For AlGa6As5P2 (R3m), we searched for the strain along [0001] under uniaxial stress at which the density equals 4.530 g/cm³ to within 0.005 g/cm³, using GFN1-xTB as implemented in tblite. The setting can take only the values -2, -1, 0, +1 and +2 %, and no other values were available for the calculations.

The search begins at +1 %, with a result of 4.478 g/cm³.

At this point the value is too low. It is known that stretching a crystal usually lowers its density. Following this, we chose 0 %, which gives 4.503 g/cm³.

Fitting a straight line to the last two points gives an estimate of about −1.1 %. The next run is at the nearest available setting, −1 %, and gives 4.528 g/cm³.

The result falls within the tolerance, which completes the search after three runs.